I ask which of 10 crystals that contain indium has a minimum direct gap of 0.350 eV, within 0.080 eV, and calculate the minimum direct gap one candidate at a time with r2SCAN in GPAW 26.7.0. The geometries come from an earlier relaxation with PBE, not from the method used for the properties.

For guidance, the table below gives the known mean atomic mass of each candidate.

| candidate | structure | mean atomic mass (u) |
|---|---|---|
| Sc2GaInO6 | P-3m1 | 37.04 |
| AlInSe3 | R32 | 75.74 |
| Al2InN3 | Cmc2_1 | 35.13 |
| Sr2InAgO4 | P4/mmm | 57.74 |
| Sr2In2O5 | Ima2 | 53.88 |
| ScGaIn2O6 | P-6m2 | 44.03 |
| In2AsP | P-4m2 | 83.88 |
| Ga2InAsP2 | Imm2 | 65.19 |
| Sc2AlInN4 | Cm | 35.97 |
| Sc5InN6 | R32 | 35.30 |

Among crystals that contain indium, a higher mean atomic mass has mostly gone with a smaller minimum direct gap in earlier results, and I rely on this to choose among the candidates.

I start with Sc2GaInO6, whose minimum direct gap comes out as 2.513 eV. Too high. A crystal with a higher mean atomic mass comes next, namely In2AsP at 83.88 u, which gives 0.317 eV. The value agrees with 0.350 eV within the tolerance, so this crystal is the answer to the search.